Adjustment of the strain along [100] under uniaxial stress for a chosen mean nearest-neighbour distance of TiAl2 (Cmmm)

To find the strain along [100] under uniaxial stress that gives TiAl2 (Cmmm) a mean nearest-neighbour distance of 2.737 Å within 0.002 Å, I ran a series of PBE calculations with the unnamed code. Only a fixed set of settings could be run, namely -2.4, -1.2, 0, +1.2 and +2.4 %.

My first calculation was made at 0 % and gave 2.732 Å.

It is known that stretching a crystal usually moves its atoms apart. Because the current value was too low, this pointed to +2.4 % as the next setting, and the run there gave 2.743 Å.

According to a linear estimate, the target lies at about +1.1 %. The run at +1.2 %, as close to this as the settings allow, gave 2.740 Å.

This search found no suitable setting. For the neighbouring settings 0 % and +1.2 %, the results lie on either side of 2.737 Å, each outside the tolerance. I take +1.2 %, at 2.740 Å, as the closest, and linear interpolation suggests about +0.7 %.